At what biaxial strain in the (001) plane does the Fermi velocity of TiSi (Cmmm) reach 4.041 ×10⁵ m/s, within 0.040 ×10⁵ m/s? Calculations with PBEsol in SIESTA 5.4.2 were used to find out. Bear in mind that we can only look at -1.5, 0, +1.5 and +3 %, since those are the settings for which runs can be done here.

A first calculation at 0 % yields 4.323 ×10⁵ m/s. That is too high, and one run alone does not show which way to move, so a second run was made at −1.5 %. It gives 4.404 ×10⁵ m/s.

That moved away from the target. Going the other way, to +1.5 %, gives 4.173 ×10⁵ m/s. A straight line through the last two runs reaches the target at about +3.2 %. The nearest available setting is +3 %, which gives 3.965 ×10⁵ m/s. Neither +1.5 % nor +3 % gives a result within the tolerance, although these two neighbours enclose the target of 4.041 ×10⁵ m/s. A straight line between their results reaches the target near +2.5 %. The best available setting is +3 %, which gives 3.965 ×10⁵ m/s.